To establish the biaxial strain in the (0001) plane that gives GaPO4 (P3_121) a band gap of 4.097 eV, within 0.010 eV, a series of LDA calculations is run in SIESTA. Structural relaxation had been performed separately, with PBE, before the values reported here were computed. Calculations are available only at -2.4, -1.2, 0, +1.2 and +2.4 %.

Starting at +1.2 %, the calculation gives 4.153 eV. Since the result exceeds the target and the direction of the dependence is not yet known, a further run follows at +2.4 %. The result there is 4.093 eV. This satisfies the tolerance. The search therefore ends, having required two runs in total. Interpolated between the calculated points, exactly 4.097 eV would be attained at about +2.32 %.